Target: a volume per atom of 16.16 Å³ for GeO2 (Pccn), within 0.03 Å³. The setting varied is biaxial strain in the (001) plane, and the volume per atom is calculated with PET-OMAD-S+D3(BJ) using UPET 0.3.1. Only the following settings can be checked: 0, +1.5, +3 and +4.5 %.

The first run, at +1.5 %, gives 15.97 Å³. The value so far is too low. Since stretching a crystal usually gives it more volume, the next run moves to +4.5 %, which gives 16.36 Å³. From the last two points, a linear estimate places the target at about +3.0 %. The run at +3 %, the closest setting, returns 16.16 Å³. That is within tolerance of the target, so the search stops here.